For RbTiPBr2 (P-6m2), the share of Rb replaced by K that gives a lattice parameter a of 4.1719 Å within 0.0008 Å is determined with PBEsol, using GPAW. Calculations can be carried out at 0, 33.3, 66.7 and 100 % and at no other settings.

The search is started at 33.3 %, where 4.1769 Å is obtained. This is too high, and one run does not show which way to go, so a second run is made at 66.7 %. It gives 4.1723 Å. The tolerance is met, and the search is concluded after two runs.